**Finding the pressure that gives GaIn3Se3S (P3m1) a specified minimum direct gap**

This problem asks for the pressure that brings the minimum direct gap of GaIn3Se3S (P3m1) to 0.39 eV, within 0.01 eV. Each run is an LDA calculation in CP2K 2026.2. Calculations can be carried out only at the following settings: 0, 1, 2 and 4 GPa.

At 0 GPa, the first calculation yields 0.37 eV. The first run, at the extreme setting, gave a value that was too low, which leaves only one direction open. The run at 1 GPa comes next and yields 0.39 eV. This result is acceptable within the tolerance, which ends the search.